Locating the biaxial strain in the (0001) plane that yields a desired Fermi velocity for MoN (NiAs type)

The aim is a Fermi velocity of 6.96 ×10⁵ m/s (tolerance 0.01 ×10⁵ m/s) for MoN (NiAs type), to be reached by varying the biaxial strain in the (0001) plane. Calculations use LDA in Elk. Before the calculations, each crystal structure was relaxed with PBEsol. The accessible settings are restricted to -0.5, 0, +0.5 and +1 %.

At 0 %, the initial calculation yields 6.98 ×10⁵ m/s. This is too high, and one run does not show which direction lowers it. A second run at +1 % gives 6.91 ×10⁵ m/s. Linear estimation from the two latest runs gives about +0.29 %. The nearest available setting is +0.5 %, which returns 6.96 ×10⁵ m/s. No further adjustment is required, as this result meets the tolerance.

The table below summarizes every run in chronological order.

```
strain (%)  mean Fermi velocity (×10⁵ m/s)
0                                     6.98
1                                     6.91
0.5                                   6.96
```